# Finding the biaxial strain in the (10-10) plane that gives AlGa2As3 (P3m1) its desired volume per atom

Calculations with PBE+D4, performed in VASP, are used to locate the biaxial strain in the (10-10) plane at which AlGa2As3 (P3m1) has a volume per atom of 22.1 Å³, within 0.1 Å³. Within this study, a crystal can be computed at -2.4, -1.6, -0.8 and 0 % only.

The search begins at 0 %, where the result is 22.8 Å³.

It is well established that stretching a crystal usually gives it more volume. As the current result was too high, the setting -0.8 % was the sensible next choice, and it returned 22.5 Å³.

A linear estimate from the two most recent results points to roughly -1.87 %. The closest setting that can be used is -1.6 %, and it yields 22.3 Å³.

The two latest results, joined by a straight line, suggest about -2.40 %. At -2.4 %, the closest available value, the calculation gives 22.0 Å³.

That is close enough to the target of 22.1 Å³, so the search stops after four runs.

The table below lists every run described above, in the order in which the runs were carried out.

```
strain (%)  volume per atom (Å³)
0                           22.8
-0.8                        22.5
-1.6                        22.3
-2.4                        22.0
```